Which of 11 crystals that contain titanium has a mean nearest-neighbour distance of 2.020 Å, within 0.020 Å, is determined by calculating the mean nearest-neighbour distance of one candidate at a time with r2SCAN in the unnamed plane-wave code. For each candidate, the mean atomic mass is known in advance. The values are as follows.

\begin{tabular}{lrr}
\hline
candidate & structure & mean atomic mass (u) \\
\hline
TiS2 & P4\_2/mnm & 37.3 \\
TiSi3O8 & P-4m2 & 21.7 \\
BaTiO3 & P2\_1/m & 46.6 \\
Ba3Ti2SnO9 & Cmm2 & 51.4 \\
TiTa3C4 & Cmmm & 79.8 \\
Ti2TaNbN4 & Cmmm & 53.2 \\
TiWC2 & P4/mmm & 63.9 \\
TiO2 & P4\_2/nmc & 26.6 \\
Sr2ZrTiO6 & Amm2 & 41.0 \\
Ti2Ga3 & P4/m & 61.0 \\
Ti3NbN4 & Pm-3m & 36.6 \\
\hline
\end{tabular}

Earlier results for crystals that contain titanium show that those with a higher mean atomic mass mostly have a larger mean nearest-neighbour distance. This guides the choice of candidates. Ti2TaNbN4 is calculated first. Its mean nearest-neighbour distance is 2.150 Å. The result is too high. The next candidate therefore has a lower mean atomic mass: BaTiO3, at 46.6 u, which gives 1.976 Å. A straight line through the last two results places the target at a mean atomic mass of about 48.3 u. Of the remaining candidates, Ba3Ti2SnO9 comes closest, at 51.4 u, and gives 2.113 Å. The mean atomic mass of the wanted crystal is expected to lie between 46.6 u and 51.4 u, according to the results to date and the rule that guided the search. No untried candidate falls within these bounds, so the search ends here. The closest value, 1.976 Å, was obtained for BaTiO3.